My aim was a crystal with a density of 5.02 g/cm³, within 0.10 g/cm³, chosen from 13 crystals that contain oxygen. I calculated each candidate's density in turn with PET-OMat-S+D3(BJ) in UPET 0.3.1.

For every candidate, the mean atomic mass is already known:

| candidate | structure | mean atomic mass (u) |
|---|---|---|
| ZrHf3O8 | Amm2 | 62.89 |
| TaVO5 | P-1 | 44.56 |
| LiMg6AlO8 | P4/mmm | 19.23 |
| La2SO2 | P-3m1 | 68.38 |
| Cu2O | Pn-3m | 47.70 |
| LiLaSb2O7 | I-4m2 | 45.58 |
| SnO2 | CdI2 type | 50.24 |
| Na2SbNO6 | R32 | 27.77 |
| Ta2Mo2O11 | R-3m | 48.65 |
| SrZrO3 | Cmcm | 45.37 |
| SrZrBr2O2 | P4mm | 61.77 |
| CdHgC2O6 | R-3 | 43.30 |
| AlSbO4 | P3_121 | 35.46 |

For crystals that contain oxygen, earlier results show a clear tendency: a higher mean atomic mass mostly comes with a higher density. I let this guide the choice.

The first candidate is La2SO2, and its density comes out as 5.85 g/cm³.

The value is too high, so the next candidate has a lower mean atomic mass: SrZrBr2O2, at 61.77 u, giving 5.08 g/cm³.

This crystal fits the target of 5.02 g/cm³, and I stopped there after two runs.